For Na3CuO3 (P4_2/mnm), the biaxial strain in the (110) plane is sought at which the volume per atom equals 13.88 Å³, within 0.03 Å³. Calculations with SevenNet-0, carried out in SevenNet 0.13.0, provide the answer. Calculations can be performed only at the following settings: -1.5, -0.75, 0, +0.75 and +1.5 %.

The first run, at 0 %, gives 13.72 Å³.

The value obtained so far is too low. Since stretching a crystal usually gives it more volume, the next run is made at +0.75 %, which gives 13.87 Å³. This value lies within the tolerance, so no further runs are needed.